# Volume per atom of Si4GeSn2C5 (Pm) as a function of strain along [100] under uniaxial stress

The target is a volume per atom of 13.116 Å³ for Si4GeSn2C5 (Pm), within 0.010 Å³. I varied the strain along [100] under uniaxial stress and calculated each setting with PET-OMAD-S in UPET 0.3.1. The settings available to me are -2.4, -1.2, 0, +1.2 and +2.4 %, and nothing in between.

I started at 0 %. That gives 13.244 Å³. The current value is too high. The relevant fact here is that stretching a crystal usually gives it more volume. Following it, the next setting is -2.4 %. That run gives 13.123 Å³. This one is within the tolerance. The search is finished.